**Searching crystals of two elements for a target mean nearest-neighbour distance**

Using rVV10 in the unnamed plane-wave code, we go through 11 crystals of two elements one by one, looking for a mean nearest-neighbour distance of 1.7702 Å within 0.0500 Å. We already have the mean atomic mass for all candidates, as listed below.

| candidate | structure | mean atomic mass (u) |
|---|---|---|
| GeO2 | I-42d | 35 |
| CoCl2 | CdI2 type | 43 |
| GaP | P6_3/mmc | 50 |
| GaTe | C2/m | 99 |
| MgO | rock salt | 20 |
| GaSe | R3m | 74 |
| TiO2 | Fd-3m | 27 |
| HfS2 | R-3m | 81 |
| TeSe11 | C2 | 83 |
| CO2 | Pbcn | 15 |
| CO2 | I-42d | 15 |

Earlier results for crystals of two elements show that those with a higher mean atomic mass mostly have a larger mean nearest-neighbour distance, which helps choose where to look next.

1. To start, we calculate CO2 (Pbcn) and get 1.1721 Å.
2. That is too low, so a crystal with a higher mean atomic mass is next: GaP, whose mean atomic mass is 50 u. It gives 2.2711 Å.
3. From a straight line through the last two results, the target lies at a mean atomic mass of about 34 u. The best match left is GeO2, with 35 u, and it gives 1.7810 Å.

That matches the target of 1.7702 Å, and the search ends after three runs.